### Which pressure gives CaZrAl2O6 (R32) the wanted volume per atom

Here I determine the pressure at which CaZrAl2O6 (R32) reaches a volume per atom of 9.910 Å³, within 0.010 Å³, by calculation with rigid-ion Morse in LAMMPS 22 Jul 2025. I can only carry out calculations at 0, 1.5, 3 and 4.5 GPa and at no other setting.

My first calculation is at 0 GPa, and the result is 9.947 Å³. The result is too high. I know that pressure lowers the volume per atom, so the next setting is 3 GPa. It gives 9.808 Å³. The straight line through the last two runs crosses the target at about 0.8 GPa. I therefore calculate at 1.5 GPa, the nearest setting, which yields 9.876 Å³. The results for 0 GPa and 1.5 GPa lie on either side of the target of 9.910 Å³, and there is no setting between them. Neither is within the tolerance. The closer one is 1.5 GPa, with 9.876 Å³. By linear interpolation the target corresponds to about 0.8 GPa.